The question was at which pressure the lattice parameter a of TaNb2N3 (C2/m) reached 13.5321 Å, within 0.0100 Å. It was answered with PET-OMat-S calculations in UPET 0.3.1. Runs were available for 0, 5, 10 and 15 GPa, and only for these.

A first run was made at 0 GPa. It gave 13.8106 Å.

The value so far was too high. Because pressure usually shortens the lattice parameters, the next run used 5 GPa, which gave 13.7111 Å.

From the last two runs, a linear estimate placed the target near 14.0 GPa. Since 15 GPa was the closest available setting, it was used, giving 13.5306 Å.

Since this met the target within the tolerance, the search was complete after three runs.